Question: which pressure gives GeBiSb3S7 (P3m1) a mean nearest-neighbour distance of 2.7312 Å, to within 0.0010 Å? Runs with the unnamed plane-wave code at the rVV10 level settle it. The possible settings are 0, 0.5, 1 and 2 GPa, and no others.

Starting at 0 GPa, we obtain 2.7513 Å. 0.5 GPa is run next, because the value is too high and pressure usually brings the atoms closer together. It gives 2.7462 Å. A linear estimate from the last two runs puts the target at about 1.97 GPa, so we run the closest setting, 2 GPa, and get 2.7316 Å. The target, 2.7312 Å, is met within tolerance, and the search ends.